I am looking for the biaxial strain in the (0001) plane at which the mean nearest-neighbour distance of MgZnO2 (R3m) comes to 1.9592 Å (within 0.0010 Å), using PBEsol in the unnamed code. I have set up calculations at -1.2, 0, +1.2 and +2.4 % only. Settings between these values are not possible.

At 0 % I get 1.9686 Å.

The value so far was too high. Since stretching a crystal usually moves its atoms apart, I moved to −1.2 %, on the side this points to, and obtained 1.9593 Å.

This is within the tolerance, so I stopped the search after two runs.